Goal of this search: a maximum zone-centre phonon frequency without LO shift of 178.8 cm⁻¹ for KBr (rock salt), with a tolerance of 3.0 cm⁻¹. The setting varied is pressure. Calculations use PET-OMAD-S in UPET 0.3.1. We may pick from 0, 1.5, 3 and 6 GPa. No other setting can be run.

We start at 0 GPa. The result is 108.8 cm⁻¹. At the end of the range, the first run gave a value that is too low. That leaves settings on one side only. Next is 3 GPa, which gives 150.3 cm⁻¹. Draw a straight line through the last two results. It hits the target at about 5.1 GPa. We run the nearest setting, 6 GPa, and get 177.8 cm⁻¹. It meets the tolerance. In total the search took three runs.